## The in-plane stress of Sr2SnO4 (I4/mmm) as a function of biaxial strain in the (001) plane

Using PBE in VASP, I searched for the biaxial strain in the (001) plane that brings the in-plane stress of Sr2SnO4 (I4/mmm) to -3.3 GPa, within 0.3 GPa. The settings are limited to -1.5, -0.75, +0.75 and +1.5 %, so any run has to use one of them.

The search began at +1.5 %, with a result of 2.7 GPa. At this point the result was too high. It is known that more stretching needs more tensile stress, and that told me which side to search on. The next setting was +0.75 %, with a result of 1.4 GPa. The last two runs put the target at about -1.96 % on a straight line. At -1.5 %, the nearest available setting, I got -3.2 GPa. Since this lies within the tolerance, no further runs were needed. The search took three runs in total.